We search for the biaxial strain in the (001) plane at which the density of B2AsN (P-4m2) reaches 4.69 g/cm³ within 0.01 g/cm³, computing each run with optB86b-vdW in VASP 6.6.1. We restrict the calculations to the settings -2, -1, 0, +1 and +2 %, since the setup admits no others.

The first run, at 0 %, gives 4.76 g/cm³.

The current value is too high. Since stretching a crystal usually lowers its density, the search moves to +2 %, which gives 4.62 g/cm³.

A straight line through the last two runs reaches the target at about +1.0 %. The nearest available setting is +1 %, and it gives 4.69 g/cm³.

With this result inside the tolerance around the target of 4.69 g/cm³, the search concludes after three runs.